Among crystals that contain indium, one with the right effective hole mass

To find which of 14 crystals that contain indium reaches an effective hole mass of 0.42 mₑ, to within 0.06 mₑ, the candidates go through r2SCAN calculations in VASP one at a time. Earlier calculations give the minimum direct gap of each candidate, as listed below.

| candidate | structure | minimum direct gap (eV) |
|---|---|---|
| Li2GaInS4 | I-4 | 3.13 |
| Ga3InP4 | P-4m2 | 1.77 |
| Ga3In3As5P | Pmm2 | 0.44 |
| Ga3In2P5 | R3m | 1.21 |
| InAgTeS | I2_12_12_1 | 0.68 |
| GaInCdSe4 | I-4 | 1.65 |
| InAsO4 | Cmmm | 0.70 |
| AgInTe2 | I-42d | 0.53 |
| Al2Ga2InAs5 | Cm | 1.28 |
| Al2InAsP2 | P3m1 | 2.20 |
| Sc4InN5 | C2/m | 1.67 |
| InCdBr3 | Pnma | 2.59 |
| AlIn5As5P | Pm | 0.49 |
| AlInB2N4 | Pm | 1.29 |

Among crystals that contain indium, a larger minimum direct gap has mostly gone with a larger effective hole mass in earlier results, and the search uses this to pick candidates.

First up is AlIn5As5P, which gives 0.10 mₑ.

Since the result is too low, the search turns to InAsO4, whose minimum direct gap is larger at 0.70 eV. Its result is 1.51 mₑ.

The last two results, taken along a straight line, suggest a minimum direct gap of about 0.54 eV. Among the remaining candidates, AgInTe2 with 0.53 eV lies closest. Its result is 0.14 mₑ.

A linear estimate from the last two results points to a minimum direct gap near 0.56 eV. The closest remaining candidate is InAgTeS, with 0.68 eV, and its result is 0.25 mₑ.

The search ends without a match. Going by the results so far and the rule that steered the search, the crystal sought should have a minimum direct gap between 0.68 eV and 0.70 eV, yet none of the untried candidates falls in that range. The closest result came from InAgTeS, at 0.25 mₑ.